# Finding the right biaxial strain in the (0001) plane for a chosen volume per atom in Ga2PN (P3m1)

The goal is a volume per atom of 15.88 Å³ for Ga2PN (P3m1), give or take 0.04 Å³. The question is what biaxial strain in the (0001) plane gets there. We use PBE calculations in VASP to find out. Runs were possible at a fixed set of settings only. These were -3, -2, -1 and 0 %.

We start at 0 %. The result is 16.14 Å³. The current value is too high. Here the physics helps, since stretching a crystal usually gives it more volume. The next setting is therefore -1 %. It gives 15.89 Å³. That meets the target of 15.88 Å³, so the search is over.